# Screening crystals that contain silicon for a given value of refractive index

The refractive index of 11 crystals that contain silicon is calculated one by one with PBEsol in Quantum ESPRESSO until one comes within 0.070 of 2.566. Earlier calculations provide the minimum direct gap for every candidate, as listed in the table.

```
candidate	minimum direct gap (eV)
SiO2 (Pna2_1)	5.707
HfSi2O6 (C2)	5.327
MgSiAs2 (Pna2_1)	1.529
SnSiO4 (P-6m2)	2.785
SiGe4SnN8 (R3m)	1.923
Si2SnO6 (C2/c)	3.290
GeSiC2 (P-4m2)	1.754
Si2GeN4 (Imma)	1.834
SiO2 (fluorite)	1.914
TiPtSi (half-Heusler)	1.740
Li2SiO3 (Cmc2_1)	5.555
```

Since earlier results for crystals that contain silicon show that those with a larger minimum direct gap mostly have a lower refractive index, the minimum direct gap of each candidate offered a guide to where its refractive index would lie.

For the first candidate, TiPtSi, the calculated refractive index is 4.232.

This is too high, so a crystal with a larger minimum direct gap is next: HfSi2O6, whose minimum direct gap is 5.327 eV. It gives 1.628.

The result is too low. Turning to a smaller minimum direct gap, the next candidate is Si2SnO6 (3.290 eV), which gives 1.766.

This is below the target, and Si2GeN4 is chosen next for its smaller minimum direct gap of 1.834 eV. It yields 2.411.

With the value too low, a candidate with a smaller minimum direct gap follows. GeSiC2, whose minimum direct gap is 1.754 eV, gives 2.750.

For reference, the minimum direct gap sought lies in the interval from 1.754 eV to 1.834 eV, as follows from the results so far and the rule used to choose candidates. The untried candidates all lie outside this interval. The search therefore closes without a match, and the closest computed value is 2.411, for Si2GeN4.